The aim is to find the biaxial strain in the (0001) plane that gives Al3GaInP5 (R3m) a minimum direct gap of 1.403 eV, to within 0.020 eV. Runs with r2SCAN in VASP settle the question. Runs are available only at the following settings: 0, +1.2, +2.4 and +3.6 %.

At 0 %, the starting point, the result is 1.743 eV. A first run at the edge of the range gave too high a value. There is nothing further out to try, so the search moves inward to +1.2 %, which yields 1.633 eV.

From a straight line through the two latest results, the target should be reached at roughly +3.7 %. At +3.6 %, the nearest setting available, the result is 1.400 eV. This result is close enough to the target of 1.403 eV, and the search stops after three runs.